I looked for the pressure that brings the volume per atom of ScGe3H3O6 (R3m) to 12.681 Å³, within 0.090 Å³, using PBEsol in VASP 6.6.1. Keep in mind that runs are only possible at 0, 1.5, 3 and 6 GPa, so the answer has to be one of those settings.

The first run, at 6 GPa, gives 11.612 Å³. The current value is too low, and pressure lowers the volume per atom. That makes 1.5 GPa the sensible next step. It gave 12.726 Å³. Good enough, as it's inside the tolerance, and the search ends there. For exactly 12.681 Å³, interpolation between runs gives a setting of about 1.68 GPa.